Finding the pressure at which Zn2GeSnN4 (Pc) reaches a target minimum direct gap

In this protocol the pressure is varied until the minimum direct gap of Zn2GeSnN4 (Pc), calculated with PBE in the unnamed plane-wave code, matches 0.959 eV within 0.009 eV. Runs are available at 0, 2.5, 5 and 7.5 GPa and at no other setting.

A first calculation at 0 GPa gives a value of 0.782 eV. The extreme setting used in the first run produced a value that was too low, which leaves only one side of the range open. The run with 5 GPa follows and gives 0.903 eV. Fitting a straight line to the last two results suggests a setting of about 7.3 GPa. The run at 7.5 GPa, which is closest to this estimate, gives 0.956 eV. Since this falls inside the tolerance, the search ends, after three runs in total.